This search looks among 12 films that contain phosphorus for one whose ionisation energy equals 4.84 eV, within 0.03 eV. Candidates are calculated one after the other with PBEsol in Quantum ESPRESSO 7.5.

Before the search begins, the band gap of each candidate is taken from earlier calculations and listed in the table that follows.

```
candidate,crystal structure,film,band gap (eV)
Al2SbP(11-20),R3m,14.4 Å,0.28
B4PN3(11-20),P3m1,4.0 Å,0.15
GaBP2(11-20),R3m,3.5 Å,1.51
ZnGaPS(11-20),R3m,5.7 Å,1.13
In5As4P(11-20),R3m,8.6 Å,0.91
AlGa4As4P(100),I-4m2,8.0 Å,0.96
AlGa2As2P(010),Imm2,7.9 Å,0.97
Si15P2N18(0001),–,"7 Å, P at the surface",1.48
NaLaCd4P4(100),P2/m,7.0 Å,0.97
AlInAsP(11-20),R3m,8.1 Å,1.24
Ga5As2P3(100),C2,13.1 Å,0.92
Ga4InP5(010),Cm,7.8 Å,1.16
```

For films that contain phosphorus, earlier results indicate that the ionisation energy is mostly higher where the band gap is larger. The search uses this to decide which candidate to try.

The first calculation is for AlGa2As2P(010). Its ionisation energy comes out as 5.19 eV.

To bring the value down, the next candidate should have a smaller band gap. The choice is In5As4P(11-20), at 0.91 eV, which gives 4.97 eV.

Because the value is too high, the search turns to Al2SbP(11-20), which has a smaller band gap (0.28 eV). The calculation gives 4.83 eV.

The search is complete after three runs, because this crystal matches the target within the tolerance.